A crystal with a given ionisation energy among films that contain tellurium

Which of 9 films that contain tellurium has an ionisation energy of 4.911 eV, within 0.050 eV? The ionisation energy is calculated with r2SCAN in VASP 6.6.1, one candidate at a time. The crystal structures were relaxed beforehand with PBEsol.

From earlier calculations, the candidates have the following band gaps.

```
candidate	crystal structure	film	band gap (eV)
YAgTe2(100)	P-42_1m	10.4 Å	0.83
Ge5Te4S(010)	Cm	8.2 Å	0.78
Cs2TeI6(111)	Fm-3m	20.1 Å	1.57
Sn2TeSe(11-20)	R-3m	8.7 Å	0.73
AgInTe2(11-20)	P3m1	9.1 Å	1.19
MgHg2Te2S(100)	Imm2	8.9 Å	0.89
SnPbTeS(11-20)	R3m	8.6 Å	1.05
MgTe(10-10)	wurtzite	4.0 Å	3.48
SnTe(001)	rock salt	18.9 Å	0.42
```

In earlier results for films that contain tellurium, band gaps and ionisation energies mostly rise together, a larger band gap going with a higher ionisation energy. This guides the choice. The first run, for Ge5Te4S(010), gives 4.779 eV. Too low, hence MgHg2Te2S(100), with band gap 0.89 eV, which is larger. It gives 5.490 eV. The result is too high. YAgTe2(100), with the smaller band gap of 0.83 eV, follows and gives 5.439 eV. The search closes without a find. Between 0.78 eV and 0.83 eV, where the results and the guiding rule put the band gap of the wanted crystal, there is no untried candidate. Of all results, the one for Ge5Te4S(010) came closest, at 4.779 eV.